At which isotropic strain does ZrS2 (CdI2 type) have a shortest interatomic distance of 2.550 Å? Tolerance 0.001 Å. Runs use PBE+D3(BJ) in the unnamed code. We can compute at -2.39, -0.76, -0.27 and 0 % and at no other settings.

Initial setting -2.39 %. Got 2.534 Å.

Value too low at this point. Stretching the lattice lengthens the bonds, so we try -0.27 % next. The run gives 2.554 Å.

A line through the last two points hits the target near -0.69 %. Closest option is -0.76 %. Got 2.550 Å.

Result at -0.76 % is 2.550 Å. That meets 2.550 Å. Stopping here.